For YRu3Si2 (P6/mmm), we looked for the biaxial strain in the (10-10) plane at which the in-plane stress was −5.317 GPa, give or take 1.000 GPa. We ran PET-MAD-S 1.6 in UPET at one setting after another. We could only run calculations at -3, -1.5, +1.5 and +3 %, so we limited the search to these settings.

Our first run was at −3 %. It gave −9.875 GPa. At this point the value was too low. We knew that more stretching needs more tensile stress, so we chose −1.5 % as the next setting, on the side that this pointed to. It gave −5.220 GPa. That result fell within the tolerance of the target, and we ended the search after two runs. An interpolation between the runs put the exact value of −5.317 GPa at about −1.53 %.